## Screening crystals that contain hydrogen for a target minimum direct gap

The aim is to find, among 10 crystals that contain hydrogen, one with a minimum direct gap of 0.6 eV within 0.1 eV. Candidates are calculated one by one using PBE in FLEUR. The geometries used here were obtained from an earlier relaxation with PBEsol. Below, the candidates are listed together with their mean atomic mass, which is known beforehand.

\begin{tabular}{lrr}
\hline
candidate & structure & mean atomic mass (u) \\
\hline
Li2HCl & R-3m & 12.6 \\
HgH2 & rutile & 67.5 \\
YH2F & P4/mmm & 27.5 \\
La2HSe2I & Pmm2 & 93.9 \\
Mg3AsH3 & Pm-3m & 21.6 \\
Sr2OsH6 & Fm-3m & 41.3 \\
Ag6HS2Cl & C2 & 74.8 \\
Sr3ReH7 & P6\_3/mmc & 41.5 \\
SrGaSiH & P3m1 & 46.6 \\
LiH & rock salt & 4.0 \\
\hline
\end{tabular}

The choice of candidate is guided by earlier results for crystals that contain hydrogen: in these, the mean atomic mass and minimum direct gap mostly move in opposite directions, so a higher mean atomic mass points to a smaller minimum direct gap.

The first candidate is Sr3ReH7, with a calculated minimum direct gap of 1.0 eV. As the value exceeds the target, a crystal with a higher mean atomic mass is chosen next. This is SrGaSiH, at 46.6 u, and the result is 1.2 eV. The result for SrGaSiH moved away from the target, contrary to the rule of thumb, so the mean atomic mass does not determine the outcome on its own. The search continues. Since the value is too high, HgH2 is tried next because of its higher mean atomic mass of 67.5 u. Its result is 2.8 eV. Against the rule of thumb, HgH2 takes the value further from the target. Clearly the mean atomic mass is not all that matters, and the search goes on. Since the value is too high, La2HSe2I is tried next because of its higher mean atomic mass of 93.9 u. Its result is 0.6 eV. This is the crystal the search was looking for, so it ends here.